At which pressure does the volume per atom of SiCO4 (Cmmm) come to 6.500 Å³, within a tolerance of 0.040 Å³? Calculations with PBEsol+D3(BJ)-ATM, carried out in the unnamed plane-wave code, are used to answer this. Runs were possible at 0, 5, 10, 15 and 20 GPa only, and the discussion below is confined to these settings.

The first calculation, at 5 GPa, gives 7.003 Å³. At 15 GPa, the calculation gives 6.637 Å³. This setting was selected because the preceding value was too high and because pressure lowers the volume per atom. From the last two runs, a linear estimate gives about 18.7 GPa. Of the available settings, 20 GPa lies closest, and it yields 6.517 Å³. This is sufficiently close to the target value of 6.500 Å³, and the search ends here.